Picking one of the crystals that contain tellurium by its shear modulus

We look for a crystal with a shear modulus of 17.2 GPa, within 0.3 GPa. There are 11 crystals that contain tellurium to choose from. Each candidate is calculated on its own, with r2SCAN+D3(BJ) in VASP 6.6.1.

Earlier calculations give the volume per atom of each candidate. The table lists them.

| candidate | structure | volume per atom (Å³) |
|---|---|---|
| Mg4Te3Se | Pmm2 | 31.11 |
| HfTe2 | P6_3/mmc | 30.93 |
| Sb2Te2Se | Cm | 31.00 |
| CdTe | zinc blende | 34.69 |
| Si2Te3S | P1 | 33.02 |
| AsPTe3 | C2/m | 27.91 |
| Al4TeSeS2 | P3m1 | 24.65 |
| AlInTe2 | P-6m2 | 33.62 |
| TiTe2 | CdI2 type | 26.98 |
| Sb2TeSe2 | C2/m | 29.07 |
| InGeTe3 | P-31m | 31.91 |

We use a trend from earlier results. In crystals that contain tellurium, a larger volume per atom usually comes with a lower shear modulus.

For Si2Te3S, the first candidate, the shear modulus is 6.2 GPa.

The result is too low. Next comes a crystal with a smaller volume per atom. We take TiTe2 (26.98 Å³) and get 22.5 GPa.

A straight line through the last two results puts the target at a volume per atom of about 28.94 Å³. Of the crystals left, Sb2TeSe2 comes nearest, with 29.07 Å³. It gives 20.1 GPa.

We draw a straight line through the last two results. It points to a volume per atom of about 31.60 Å³. The closest remaining crystal is InGeTe3 (31.91 Å³). Its result is 15.2 GPa.

From the last two points, a straight line suggests a volume per atom near 30.75 Å³. We take HfTe2, which has 30.93 Å³. The result is 17.3 GPa.

This value is close enough to 17.2 GPa. We have found our crystal.